### Finding the biaxial strain in the (0001) plane that gives SiS2 (CdI2 type) a target density

The aim is to find the biaxial strain in the (0001) plane at which SiS2 (CdI2 type) has a density of 2.619 g/cm³ (tolerance 0.009 g/cm³). Calculations were run with rVV10 in the unnamed code. The available settings are limited to -1.5, 0, +1.5 and +3 %.

Run 1 is at 0 % and gives 2.735 g/cm³. The value so far is too high. Since stretching a crystal usually lowers its density, the next run used +1.5 %, which gave 2.677 g/cm³.

A straight line through the last two runs reaches the target at about +3.0 %. The nearest available setting is +3 %, which gives 2.623 g/cm³. The value is accepted, being within the tolerance, and the search ends.

The following table sets out each of these runs in turn, from first to last.

| strain (%) | density (g/cm³) |
|---|---|
| 0 | 2.735 |
| 1.5 | 2.677 |
| 3 | 2.623 |